Finding the pressure at which LaFeAsO (P4/nmm) reaches a set lattice parameter a

At which pressure does the lattice parameter a of LaFeAsO (P4/nmm) reach 3.950 Å, within 0.005 Å? SCAN calculations in VASP 6.6.1 answer this. No setting other than 0, 4, 8, 12 and 16 GPa can be run.

At 0 GPa, the first run yields 3.980 Å.

So far the result is too high. Because pressure usually shortens the lattice parameters, the search moves to 4 GPa. The result there is 3.949 Å.

The value falls within the tolerance, and no further runs are needed.

An interpolation between runs puts the setting for exactly 3.950 Å near 3.87 GPa.